We want to find the biaxial strain in the (110) plane at which Ag3Au5 (I4/mmm) has a volume per atom of 16.84 Å³, within 0.01 Å³. The runs are done with EAM, using LAMMPS. We should keep in mind that runs can only be made at the following settings: -1, 0, +1 and +2 %.

At 0 %, the starting point, the result is 16.76 Å³.

The value so far is too low. Since stretching a crystal usually gives it more volume, the next setting should lie on the side this indicates, and so we take +1 %, which gives 16.84 Å³. That lies within the tolerance of the target, so the search ends here.